The question is at which strain along [001] under uniaxial stress the mean nearest-neighbour distance of Ta3Si2Ge4 (C222) comes to 2.565 Å, within 0.003 Å. It is settled by PET-MAD-S 1.6 calculations run in UPET. Runs are possible only at -2, -1, 0, +1 and +2 %.

Run one is at +1 % and gives 2.615 Å. Next run: −1 %, chosen because the value is too high and stretching a crystal usually moves its atoms apart. It gives 2.583 Å. A straight line through the last two runs reaches the target at about −2.1 %. The nearest available setting is −2 %, which gives 2.567 Å. This is within the tolerance, so the search ends.